## Which of the crystals that contain arsenic has the wanted band gap

Search over 10 crystals that contain arsenic. Target band gap: 1.29 eV within 0.07 eV. Each candidate is a separate HSE06 calculation in VASP. Relaxation of the structures preceded these runs and used PBEsol. The mean atomic mass is already known for every candidate:

```
candidate       structure  mean atomic mass (u)
AlIn2SbAs4           P3m1                  84.8
In2SbAs             F-43m                 106.6
Al2InAsP4            P3m1                  46.0
B2SbAs                R3m                  54.6
NaMgAs             P4/nmm                  40.7
GaIn2SbAs2           P3m1                  95.2
ZnHg5BiAsP2          Amm2                 141.4
LiCdAs       half-Heusler                  64.8
Ga3In3AsP5             Cm                  65.3
Al2Ga3As2P3          Imm2                  50.6
```

Known trend for crystals that contain arsenic: as mean atomic mass rises, band gap mostly falls. The choice of candidates follows this. In2SbAs is calculated first. It gives 0.00 eV. That is too low. Next comes a crystal with a lower mean atomic mass: B2SbAs, at 54.6 u. It gives 1.29 eV. This crystal fits. The search is complete after two runs.